The task for TiWSeS3 (P3m1) is to find the biaxial strain in the (0001) plane that brings its mean nearest-neighbour distance to 2.448 Å, within 0.001 Å, using PBE+D3(BJ) calculations in GPAW 26.7.0. We can run at -0.75, 0, +0.75 and +1.5 %, with nothing in between.

Run 1, at 0 %, comes out at 2.436 Å. Because stretching a crystal usually moves its atoms apart, a value that is too low means stepping toward +0.75 %. Result: 2.442 Å. The target should fall at about +1.50 %, going by a straight line through the last two runs. +1.5 % is the nearest available choice and gives 2.448 Å. This meets the tolerance. Search finished.